Goal: find the thickness of a film with (110) faces at which the electron affinity of CdTe (zinc blende) reaches 3.567 eV, within 0.030 eV. We run HSE06 calculations in VASP. Before these calculations, another method, PBE, relaxes the crystal structures. The setup allows runs at 4.7, 7, 9.4 and 11.7 Å and at no other settings.

We start at 4.7 Å and get 3.191 eV. At the extreme setting tried first, the value is too low, so only one direction is open. The next run takes 9.4 Å and returns 3.665 eV. The runs at 4.7 Å and 9.4 Å enclose the target. At 7 Å, between the two, we obtain 3.553 eV. This meets the target of 3.567 eV, so no further runs are needed.